This search covers 11 crystals that contain barium. We seek an elastic constant C44 of 71.6 GPa within 3.0 GPa. Each candidate is calculated in turn with PET-OMat-S in UPET.

For each candidate, the mean nearest-neighbour distance is known from earlier calculations. The values are as follows.

| candidate | structure | mean nearest-neighbour distance (Å) |
|---|---|---|
| KBaTa2O6 | Fm-3m | 2.2094 |
| Ba2NbAlO6 | P4/mmm | 2.1636 |
| Ba3Pb2O7 | I4/mmm | 2.3247 |
| BaTiFe2O6 | R3 | 2.0429 |
| Ba2MnWO6 | Fm-3m | 2.1828 |
| Ba3SeS2 | P-3m1 | 3.2547 |
| Ba2NaLiSb2 | P-62m | 3.2932 |
| KBa2PCl2 | P-6m2 | 3.2159 |
| BaCaMn2O6 | Fm-3m | 2.1190 |
| BaZrGa2O6 | P4/mmm | 2.0818 |
| BaNbO3 | cubic perovskite | 2.2480 |

In earlier results for crystals that contain barium, a lower elastic constant C44 mostly comes with a larger mean nearest-neighbour distance. Candidates are chosen with this in mind.

For KBa2PCl2, the first candidate, the elastic constant C44 is 9.8 GPa. Below the target, the search moves to a smaller mean nearest-neighbour distance and takes BaNbO3 (2.2480 Å). This gives 72.0 GPa. The tolerance is met. The search is complete after two runs.